# Picking one of the crystals that contain niobium by its effective electron mass

Which of 10 crystals that contain niobium has an effective electron mass of 0.402 mₑ, within 0.030 mₑ? We calculate the effective electron mass with WC in GPAW 26.7.0, one candidate at a time. For the geometry, we relied on structures that had already been relaxed with PBE. From earlier calculations, we already know the minimum direct gap of each candidate. The table below lists these values.

```
candidate   structure  minimum direct gap (eV)
Li2NbAsO6          R3                     2.82
Na3NbO8         I-42m                     2.76
Li2NbAsO6         R-3                     2.82
Li2TaNbO6         R-3                     2.89
K2TaNbO6         P4mm                     2.35
NbInC2         P6_3mc                     0.92
LiTaNbAgO6         C2                     2.58
Li2NbSbO6         R-3                     3.10
NbAlC2         P6_3mc                     1.10
NbBiO4           Cmmm                     1.39
```

We can use what earlier results tell us about crystals that contain niobium. In these, the ones with a larger minimum direct gap mostly also have a larger effective electron mass, and this steers the search.

Our first calculation is for Li2NbAsO6 (R3), with a result of 1.063 mₑ.

We are too high, which points to a crystal with a smaller minimum direct gap. With 2.35 eV, K2TaNbO6 fits, and it gives 0.412 mₑ.

This is the crystal that meets the target, found after two runs.